## AlH3 (R-3c) and biaxial strain in the (0001) plane: a step-by-step search for a wanted transverse speed of sound

This search asks which biaxial strain in the (0001) plane gives AlH3 (R-3c) a transverse speed of sound of 5.56 km/s, with a tolerance of 0.01 km/s. The answer comes from a series of calculations with PBEsol in Quantum ESPRESSO. Only -0.75, 0, +0.75 and +1.5 % are available as settings for the runs, and any answer must be chosen from among them.

The first run is made at 0 % and gives a value of 5.52 km/s. The value is below the target. Since one run does not show the direction, we try -0.75 % next and get 5.56 km/s. That result is close enough to the target, 5.56 km/s, and the search ends after two runs.